We determine the share of Si replaced by Sb for which the distance to the site's neighbours of LaTi3Si4 (Pm) comes to 2.64 Å, within 0.01 Å, by a sequence of calculations with PET-OMAD-S in UPET 0.3.1. At settings other than 0, 6.25, 12.5 and 25 %, no runs could be done.

At 6.25 %, the first calculation yields 2.81 Å.

The value lies above the target. To establish the direction of change, a further run is made at 0 %, which yields 2.64 Å.

This result is close enough to the target of 2.64 Å, so the search stops here, after two runs in total.